The biaxial strain in the (001) plane at which the effective hole mass of SiGeO4 (P2_1) reaches 2.74 mₑ, within 0.01 mₑ, is determined from calculations with PBE in GPAW. All calculations were performed on structures previously relaxed with PBEsol. The set of settings for which runs are possible is limited to -0.75, 0, +0.75 and +1.5 %.

Starting at 0 %, the calculation yields 2.66 mₑ. With the value too low and the direction of change not yet known, a second setting, -0.75 %, is tried. This gives 2.62 mₑ. The last two runs define a straight line that meets the target near +1.50 %. The closest setting that can be used is +1.5 %, which gives 2.74 mₑ. The target value, 2.74 mₑ, is thus reached within the tolerance, and the search was stopped.

The runs are summarized below in chronological order.

| strain (%) | hole mass (mₑ) |
|---|---|
| 0 | 2.66 |
| -0.75 | 2.62 |
| 1.5 | 2.74 |